**Pressure required for a given volume per atom in Co3MoSi3Ge (R3)**

The aim is the pressure giving Co3MoSi3Ge (R3) a volume per atom of 11.69 Å³, within 0.02 Å³, found by LDA calculations in CP2K. The computed data cover only the settings 0, 2, 4 and 6 GPa.

At 6 GPa the result is 11.47 Å³. The result is too low, and because pressure lowers the volume per atom, the correction points toward 2 GPa. The run there gives 11.68 Å³. The search ends at 2 GPa, where the value of 11.68 Å³ meets the target.